## A search over the biaxial strain in the (001) plane for a wanted density of Rb2MgZnF6 (P4/mmm)

At which biaxial strain in the (001) plane does the density of Rb2MgZnF6 (P4/mmm) reach 4.606 g/cm³, within 0.006 g/cm³? This is answered by calculations with PET-OMAD-S in UPET 0.3.1. Within this protocol, a run can be made at each of -0.75, 0, +0.75 and +1.5 %, and at no setting outside this list.

A first calculation at +1.5 % returns 4.478 g/cm³. Because stretching a crystal usually lowers its density, a result that is too low tells us which side to search next. The protocol takes +0.75 % and obtains 4.520 g/cm³. Assuming a straight-line dependence through the last two runs, the target would be met at about −0.79 %. At −0.75 %, the nearest available setting, the result is 4.603 g/cm³. The result lies close enough to the target of 4.606 g/cm³, and the search stops after three runs.

The table below lists all runs described above, in the order in which they were carried out.

```
strain (%)  density (g/cm³)
1.5                   4.478
0.75                  4.520
−0.75                 4.603
```